We want to find, among 12 films that contain aluminium, one with an ionisation energy of 5.87 eV, give or take 0.20 eV. Candidates are calculated one after another with LDA in GPAW. The geometries used here come from an earlier relaxation with PBE.

We already have the band gaps of all the candidates from earlier work:

| candidate | crystal structure | film | band gap (eV) |
|---|---|---|---|
| AlGaAsN(11-20) | P3m1 | 7.1 Å | 0.85 |
| Al2B5N7(110) | – | 9 Å, Al at the surface | 0.24 |
| AlGaSbAs(11-20) | R3m | 10.6 Å | 0.53 |
| Al3Ga2As5(100) | Imm2 | 6.1 Å | 0.32 |
| AlN(110) | zinc blende | 10.9 Å | 2.53 |
| AlGaWO6(100) | P-42_1m | 9.2 Å | 1.30 |
| Al2SeS(100) | Pmn2_1 | 3.7 Å | 2.12 |
| AlGa2As3(010) | Imm2 | 12.2 Å | 0.91 |
| Al2Ga3As3P2(100) | Imm2 | 4.0 Å | 1.88 |
| KAlF4(100) | I-4m2 | 18.3 Å | 5.79 |
| RbAlF4(100) | P4/mbm | 10.4 Å | 5.64 |
| ScAlN2(11-20) | R-3m | 9.2 Å | 0.88 |

For films that contain aluminium, previous results suggest that the ionisation energy is usually higher when the band gap is larger. This steers the search. Starting with ScAlN2(11-20), the result is 4.09 eV. This is below the target, so we move to a crystal with a larger band gap, namely Al2SeS(100) (2.12 eV), which gives 5.81 eV. This is the crystal in question, found after two runs.